**Tuning the strain normal to the plane of Ag3As (Pmm2) by biaxial strain in the (001) plane**

At what biaxial strain in the (001) plane is the strain normal to the plane of Ag3As (Pmm2) equal to −1.29 %, within 0.30 %? We answer with optB86b-vdW runs in VASP. The search is restricted to -2, -1, +1 and +2 %, since no other settings can be run.

The first run, at −1 %, gives 1.50 %. So far the result is too high, and a crystal that is stretched in a plane usually gets thinner across it. This points to +2 %, which gives −2.59 %. A linear estimate gives about +1.0 %. The nearest setting that can be run is +1 %. It gives −1.32 %. This lies within the tolerance, so the search ends after three runs.